This search looked among 13 crystals that contain selenium for one with a shear modulus of 22.8 GPa, within 0.3 GPa. Candidates were calculated one after another using MACE-MPA-0+D3(BJ) in MACE 0.3.16. The volume per atom of each candidate was known from earlier calculations and is listed below.

```
candidate     structure  volume per atom (Å³)
Bi3AsSe6             Cm                26.981
Bi2Sb2Te3Se3       C2/m                30.139
GaIn3Te2SeS          Cm                30.508
Mg2AsPSe6            R3                24.245
ZrSeS              P3m1                23.353
WMo2Se3S3            Cm                18.895
MgZnSe2          P6_3mc                24.492
AlGa2In9Se12       P31m                28.895
SbAsTe2Se           R3m                27.826
Ga3Te2Se             Cm                27.638
Sn3Se2S4             Cm                23.299
Zn5Te3Se2            Cm                26.075
Sn4Se3S5           P3m1                23.513
```

In earlier results for crystals that contain selenium, those with a larger volume per atom mostly had a lower shear modulus, and this trend guided the search.

1. The first calculation, for Zn5Te3Se2, gave a shear modulus of 21.9 GPa.
2. Being too low, this pointed to a crystal with a smaller volume per atom. The choice was Mg2AsPSe6, with 24.245 Å³, and it gave 15.1 GPa.
3. The result for Mg2AsPSe6 moved away from the target, against the rule of thumb, so the volume per atom was not all that mattered. The search continued. Since the value was too low, WMo2Se3S3 was calculated next, as its volume per atom of 18.895 Å³ was smaller. The result was 43.8 GPa.
4. From the last two results, a straight line pointed to a volume per atom of about 22.810 Å³. The remaining crystal closest to this was Sn3Se2S4, with 23.299 Å³. Its result was 22.6 GPa.

The search ended here, since this crystal was the one being looked for.